The task is set for SiGe (Pmma). At which biaxial strain in the (001) plane does its volume per atom come to 21.00 Å³, within 0.02 Å³? Calculations with PBEsol in Quantum ESPRESSO are used to answer this. The runs are limited to -1.5, -1, -0.5 and 0 %.

At -1.5 %, a first value of 20.88 Å³ is obtained.

The present value is too low. The side to search is set by a known relation: stretching a crystal usually gives it more volume. Accordingly -1 % is used. It yields 21.01 Å³. This is within the tolerance, and the search ends.